We next determine the pressure that gives MgSnO2 (Pm) a density of 5.3 g/cm³, within 0.1 g/cm³, through a series of PET-MAD-S 1.6+D3(BJ) calculations in UPET. Runs are available at 0, 2.5, 5 and 7.5 GPa and at no other settings.

Beginning at 0 GPa, we find 4.6 g/cm³. The value so far is too low. Since pressure raises the density, the next run moved to 5 GPa, which gave 5.1 g/cm³. Following a straight line through the two most recent runs, we expect the target around 7.0 GPa. At 7.5 GPa, the nearest available setting, we obtain 5.3 g/cm³. This is close enough to 5.3 g/cm³ to satisfy the tolerance, and the search stops at this point.

For reference, every run discussed so far is collected below in the order it was made.

```
pressure (GPa),density (g/cm³)
0,4.6
5,5.1
7.5,5.3
```